**Search over pressure for a wanted mean nearest-neighbour distance of V3Ga (Pm-3n)**

It was to be found at which pressure the mean nearest-neighbour distance of V3Ga (Pm-3n) comes to 2.382 Å, within 0.003 Å. For this, calculations were run with PBEsol in SIESTA. The answer has to be looked for among 0, 4, 8 and 16 GPa, since runs are possible at these settings only.

First, a run at 0 GPa was made, giving 2.441 Å. So far the value is too high. The next setting, 8 GPa, was picked on the side indicated by the fact that pressure usually brings the atoms closer together, and it gave 2.409 Å. A straight line through the last two results gives about 14.7 GPa for the target. The nearest available setting is 16 GPa, which gave 2.381 Å. With this result the target of 2.382 Å is reached within the tolerance, and the search was ended after three runs.